One candidate at a time, the band gap of 12 crystals that contain selenium is calculated with PBE in GPAW 26.7.0 until one comes to 2.731 eV within 0.050 eV. Each structure had first been relaxed with PBEsol. The table gives the known mean atomic mass for every candidate.

| candidate | structure | mean atomic mass (u) |
|---|---|---|
| GaInTeSe | Ima2 | 97.8 |
| Cu3TeSe | P4mm | 79.4 |
| Ge6Te2Se3S | Pm | 80.0 |
| SnSeO4 | Pnma | 43.6 |
| Y2HSe2I | Pmm2 | 77.3 |
| BaLiAgGeSe4 | I-4 | 80.1 |
| InAgSe2 | P4/nmm | 95.2 |
| CdHgTeSe | P4/mmm | 129.9 |
| InTlSe2 | I4/mcm | 119.3 |
| Na2SnSe3 | P-1 | 66.9 |
| ZrSe2 | Pca2_1 | 83.1 |
| WSiSe5 | I4mm | 86.7 |

The choice is guided by earlier results for crystals that contain selenium: where the mean atomic mass is higher, the band gap is mostly smaller. The search starts with ZrSe2, which gives 0.517 eV. As the value is below the target, SnSeO4 is chosen next for its lower mean atomic mass of 43.6 u. It yields 2.717 eV. The search ends with this crystal, which meets the target after two runs.